The question: at which biaxial strain in the (001) plane does the in-plane stress of TiSi2 (Fddd) reach -5.985 GPa, within 0.800 GPa? We answer it with r2SCAN calculations in the unnamed plane-wave code. The available settings are -2, -1, +1 and +2 %. No other values can be run.

First run: -1 %. Result: -3.683 GPa.

The current result is too high. We know that more stretching needs more tensile stress. So we move to -2 %. The result there is -7.764 GPa. The neighbours -2 % and -1 % enclose the target of -5.985 GPa. Still, neither result is within the tolerance. The best available setting is -2 %, with -7.764 GPa. A linear estimate places the target at roughly -1.6 %.